Task: find the pressure at which the density of K2MgCrF6 (I4/mmm) reaches 3.31 g/cm³, within 0.02 g/cm³. Calculations with PBE in CP2K answer this. Permitted settings for the runs are 0, 2.5, 5 and 10 GPa. Intermediate values are not available.

Starting at 10 GPa gives 3.49 g/cm³. Pressure raises the density. As the value is too high, 5 GPa is the next setting to try. It gives 3.30 g/cm³. With this result inside the tolerance, the search ends. It took two runs.